**Looking for the right minimum direct gap among crystals of space group Cm**

We have 12 crystals of space group Cm and want the one with a minimum direct gap of 3.8 eV, allowing 0.1 eV. The minimum direct gap is calculated with r2SCAN in VASP 6.6.1 for one candidate at a time. For every candidate, the mean atomic mass is known in advance. Here are the values:

```
candidate,mean atomic mass (u)
Al4In2As3P3,54.6
AlB3P4,22.9
AlGaPN,35.4
InAlN2,42.5
CaMg2CdO4,33.1
YScIn2N4,52.4
Y3Sc4N7,38.9
AlGaIn2Sb4,101.7
AlB2N3,15.1
LuScC3N6,30.9
Cu2HgSiTe3S,96.3
MgCd2HgTe4,120.0
```

Earlier results tell us something useful here: among crystals of space group Cm, the minimum direct gap is mostly smaller when the mean atomic mass is higher. The choice of candidates follows this trend.

We start with Al4In2As3P3. Its minimum direct gap is 2.1 eV. The result is below the target. We therefore pick a crystal with a lower mean atomic mass, AlB2N3 (15.1 u), and get 3.9 eV. The result is within the tolerance, and this crystal is the one the search was after.